The target is a longitudinal speed of sound of 6.513 km/s for CaS (rock salt), with a tolerance of 0.010 km/s. The setting varied is strain along [001] under uniaxial stress. Each run is a PBEsol calculation in Quantum ESPRESSO. Calculations can be run at -2, -1, 0, +1 and +2 % and at no other settings.

At 0 %, the first result is 6.632 km/s.
The result is too high. With only one point, the direction is unknown. A second run at +1 % gives 6.576 km/s.
The last two points, joined by a straight line, meet the target at about +2.1 %. The closest setting on offer is +2 %. There the value is 6.516 km/s.
That is within the allowed distance from 6.513 km/s. The search is complete.